# Search over biaxial strain in the (001) plane for a target density of ZrTiO4 (Cmmm)

Calculations with rigid-ion Morse in LAMMPS are used to find the biaxial strain in the (001) plane at which the density of ZrTiO4 (Cmmm) comes to 4.88 g/cm³, within 0.01 g/cm³. Only the settings -2, -1, 0, +1 and +2 % are available for the runs.

A first run was made at 0 %, giving 4.84 g/cm³.

The value obtained so far is too low. Since stretching a crystal usually lowers its density, the next run is made with -2 %, which gives 4.97 g/cm³.

Drawing a straight line through the last two results gives about -0.6 % for the target. At -1 %, the nearest setting available, 4.90 g/cm³ was found.

Between the neighbouring settings -1 % and 0 %, the results pass the target of 4.88 g/cm³, yet neither is within the tolerance. It is estimated by linear interpolation that the target is reached at about -0.7 %. The closest value obtained is 4.90 g/cm³, with -1 %.